# Exercise: the biaxial strain in the (0001) plane that gives WMoS4 (P-6m2) a chosen mean nearest-neighbour distance

Find the biaxial strain in the (0001) plane at which WMoS4 (P-6m2) has a mean nearest-neighbour distance of 2.3845 Å, within 0.0010 Å. The runs use LDA in GPAW 26.7.0. The search is restricted to -2, -1, 0, +1 and +2 %, since no other settings can be run.

At 0 %, the first run gives 2.3810 Å. With the value too low and given that stretching a crystal usually moves its atoms apart, the search moves to +2 %. Result: 2.3944 Å. The results at 0 % and +2 % bracket the target. The next run is at +1 %, in between, and gives 2.3875 Å. Result: no setting found. The neighbours 0 % and +1 % bracket 2.3845 Å, both outside the tolerance, and +1 % comes closer, at 2.3875 Å. Interpolating linearly, 2.3845 Å would be reached at about +0.5 %.